### Searching among crystals that contain oxygen for a chosen effective electron mass

This section asks which of 10 crystals that contain oxygen reaches an effective electron mass of 0.238 mₑ, to within 0.010 mₑ. Candidates are calculated one by one with HLE17 in VASP 6.6.1. The geometries used here come from an earlier relaxation with r2SCAN. The table below lists the band gap for each candidate. The values come from earlier calculations.

```
candidate   structure  band gap (eV)
NaBO2           I-42d          7.772
MgAs2O6       P-42_1m          0.390
Ba2TiPbO6       Fm-3m          1.494
GeO2           P3_121          4.189
AgAu3Bi4O8       Imm2          2.147
ScAlSb2O6         R3m          3.957
Sr6GeO8         Fm-3m          2.952
Sr2SiGeO6       Fm-3m          1.531
Zn2AgBO4        I-42m          1.767
Ba6GeO8         Fm-3m          2.131
```

Earlier results for crystals that contain oxygen show that those with a larger band gap mostly have a larger effective electron mass. This guides the choice of candidates.

Beginning with NaBO2, the calculated effective electron mass is 0.578 mₑ.

Since the result is too high, Sr6GeO8 is chosen next for its smaller band gap of 2.952 eV. It yields 0.481 mₑ.

The result is above the target. The next candidate, MgAs2O6, has a smaller band gap of 0.390 eV and gives 0.245 mₑ.

The target was 0.238 mₑ, and this result lies within the tolerance. This crystal is therefore the one that was sought.